The question for AlB3P2N2 (P3m1) is this: at which biaxial strain in the (0001) plane does its volume per atom come to 11.10 Å³, within 0.05 Å³? Calculations with r2SCAN+D3(BJ) in VASP will tell us. In answering this, we are restricted to the settings at which a run can be made, namely -2.4, -1.2, 0, +1.2 and +2.4 %.

We begin at 0 %, where the calculation yields 10.84 Å³. To correct a value that is too low, we use the fact that stretching a crystal usually gives it more volume. It points to +2.4 % as the next setting, for which we find 11.35 Å³.

A linear estimate from the last two runs places the target near +1.2 %. The nearest setting we can use is +1.2 %, and there the calculation gives 11.09 Å³. This meets the target of 11.10 Å³ within the tolerance, which brings the search to an end.